For NbMo3Se8 (Pmm2), the formation energy depends on share of Mo replaced by W. The aim is a value of -0.809 eV/atom, within 0.005 eV/atom. The calculations are done with r2SCAN+D3(BJ) in GPAW. The settings at which a calculation may be performed are restricted to 0, 33.3, 66.7 and 100 %.

The search begins at 33.3 %. There the value is -0.779 eV/atom.
Too high so far. One point cannot show the trend. The next run is at 0 %, and it gives -0.811 eV/atom.
This result is within the tolerance. In total the search used two runs.